Here the goal is a density of 4.13 g/cm³ for BaSi2 (P4_332), within 0.01 g/cm³, and the setting to vary is biaxial strain in the (001) plane. All runs use r2SCAN in VASP 6.6.1. The available runs are at -1.5, -0.75, 0, +0.75 and +1.5 %, and computing at any other setting was not possible.

Starting at 0 %, the result is 4.21 g/cm³.

Given that stretching a crystal usually lowers its density and that the result is too high, +0.75 % is next. That run returned 4.17 g/cm³.

Based on a straight line through the previous two runs, about +1.50 % should do it. Running at +1.5 %, the nearest option, gives 4.13 g/cm³.

That matches 4.13 g/cm³ within tolerance, so the search is done.